This entry searches 10 crystals that contain arsenic for an effective electron mass of 0.58 mₑ, allowing a deviation of 0.02 mₑ. Each candidate is calculated separately with r2SCAN+rVV10 in VASP. For each of the candidates, the band gap is already known from previous calculations and is shown below.

\begin{tabular}{lrr}
\hline
candidate & structure & band gap (eV) \\
\hline
Ga3AsSeS2 & Cm & 0.33 \\
Mg2SiGeAs4 & I-4 & 1.42 \\
As3N5 & Imm2 & 1.62 \\
As2Te2S & R3m & 0.50 \\
AlBAsN & Amm2 & 1.61 \\
In2AsP & P-4m2 & 0.56 \\
Ga6AsN5 & R32 & 0.33 \\
MgAsSe3 & R-3 & 1.74 \\
Al2SbAs & R3m & 0.89 \\
Al3SbAs2 & P3m1 & 0.98 \\
\hline
\end{tabular}

The choice follows a trend seen in earlier results for crystals that contain arsenic, in which a larger band gap mostly goes with a larger effective electron mass.

For In2AsP, the first candidate, the calculation yields 0.04 mₑ.

A larger band gap is called for, as the last value was too low. For MgAsSe3, with a band gap of 1.74 eV, the calculation gives 0.57 mₑ.

This value agrees with the target of 0.58 mₑ within the tolerance, so this crystal is the one sought.